## Identifying, among crystals of four elements, a crystal with the required transverse speed of sound

There are 12 crystals of four elements to choose from, and the aim is a transverse speed of sound of 1.781 km/s, within 0.090 km/s. Each candidate's transverse speed of sound is computed separately at the PET-MAD-S 1.6 level in UPET.

The table below lists the mean nearest-neighbour distance of each candidate, taken from calculations carried out previously.

| candidate | structure | mean nearest-neighbour distance (Å) |
|---|---|---|
| TiAlIrW | F-43m | 2.683 |
| Ga6As3P2N | Cm | 2.251 |
| CaY4CdSe8 | F-43m | 2.772 |
| Mg4TeSeS2 | P3m1 | 2.512 |
| LiZnPTe4 | I-4 | 2.535 |
| Al8GaInP10 | Cm | 2.374 |
| Ti2NbCN2 | Imm2 | 2.132 |
| Al5Ga2As5P2 | R3m | 2.421 |
| AlGaIn2P4 | Pm | 2.412 |
| LiCu2SbS4 | I-42m | 2.325 |
| Ga6SbPSe4 | C2/m | 2.628 |
| ZrTa2MoSi2 | Fmm2 | 2.607 |

Among crystals of four elements, a larger mean nearest-neighbour distance has generally gone together with a lower transverse speed of sound in earlier results. The search makes use of this.

First in line is Mg4TeSeS2, with a calculated transverse speed of sound of 2.487 km/s. This is too high, so a crystal with a larger mean nearest-neighbour distance is taken next: Ga6SbPSe4, whose mean nearest-neighbour distance is 2.628 Å. It gives 2.108 km/s. A straight line through the last two results puts the target at a mean nearest-neighbour distance of about 2.728 Å. Of the remaining candidates, CaY4CdSe8 comes nearest (2.772 Å), and it gives 1.780 km/s. The result agrees with the target of 1.781 km/s to within the tolerance, so this crystal is the one required.